# Mean nearest-neighbour distance of CoAgPtRu (Pmmm) as a function of pressure

MACE-MPA-0 calculations in MACE locate the pressure that gives CoAgPtRu (Pmmm) a mean nearest-neighbour distance of 2.699 Å, within 0.001 Å. The available runs cover 0, 1.5, 3 and 4.5 GPa and no settings in between.

The first run, at 0 GPa, gives 2.706 Å. The current result is too high, and pressure usually brings the atoms closer together. The search therefore tries 1.5 GPa next and obtains 2.699 Å. The run at 1.5 GPa returns 2.699 Å, which meets the target of 2.699 Å. We stop after two runs.